In this example we search 11 crystals of space group Cmmm for a longitudinal speed of sound of 6.1 km/s, allowing 0.1 km/s, and we calculate the longitudinal speed of sound of one candidate at a time with PET-OMAD-S in UPET 0.3.1.

Each candidate's mean nearest-neighbour distance is already available from earlier calculations, and the table below sets these values out.

| candidate | mean nearest-neighbour distance (Å) |
|---|---|
| W2MoSe9 | 2.45 |
| Hf3NbN4 | 2.22 |
| TaSbO5 | 1.90 |
| WSnO4 | 2.01 |
| HfNb2Si3 | 2.60 |
| Li7Sn2 | 2.72 |
| HfSi2SnO8 | 1.84 |
| Si3GeO8 | 1.78 |
| CrW2O9 | 1.85 |
| WMoSi2Ge2 | 2.63 |
| TiNbMo2 | 2.69 |

Earlier results for crystals of space group Cmmm show that those with a larger mean nearest-neighbour distance mostly have a lower longitudinal speed of sound, and this guides our choice among the candidates.

Our first choice is Si3GeO8, for which we obtain 10.4 km/s. This is too high, so a crystal with a larger mean nearest-neighbour distance is chosen next: Li7Sn2, with a mean nearest-neighbour distance of 2.72 Å. It gives 4.3 km/s. By a linear estimate from the last two results, the target should lie at a mean nearest-neighbour distance of about 2.44 Å. The candidate left that comes nearest is W2MoSe9, with 2.45 Å, and its result is 4.3 km/s. Since the value is too low, the search turns to a smaller mean nearest-neighbour distance, choosing WSnO4 (2.01 Å). It gives 6.1 km/s. That falls within the tolerance, so the search ends here with this crystal after four runs.